At which pressure does VSn2S6 (P-3m1) have a mean nearest-neighbour distance of 2.502 Å, within 0.001 Å? This is determined with rev-vdW-DF2 calculations in VASP. Calculations can be set up at 0, 1, 2 and 3 GPa and at no other settings.

Run 1 is at 0 GPa: 2.519 Å. The current value is too high, and pressure usually brings the atoms closer together. The search therefore moves to 1 GPa. The result there is 2.513 Å. From a straight line through the last two points, the target lies near 2.8 GPa. At 3 GPa, the nearest setting, the result is 2.502 Å. That meets the target within the tolerance. The search stops here after three runs.